## Finding the strain along [100] under uniaxial stress that gives SiGeO4 (Cmmm) the wanted density

This search looks for the strain along [100] under uniaxial stress that gives SiGeO4 (Cmmm) a density of 5.44 g/cm³, within 0.01 g/cm³. All runs use PET-MAD-S 1.6+D3(BJ) in UPET. Only a fixed set of settings is available for runs, namely -1.5, -0.75, 0, +0.75 and +1.5 %.

Starting at +0.75 %, we get 5.35 g/cm³.
Running 0 % next gives 5.38 g/cm³. The choice of side comes from the fact that stretching a crystal usually lowers its density, and the value before it was too low.
A linear estimate from the last two runs gives about -1.50 %. The nearest setting we can use is -1.5 %, and it gives 5.44 g/cm³.
This falls inside the tolerance, so the search is finished.

Here are all the runs described above, in the order we did them:

| strain (%) | density (g/cm³) |
|---|---|
| 0.75 | 5.35 |
| 0 | 5.38 |
| -1.5 | 5.44 |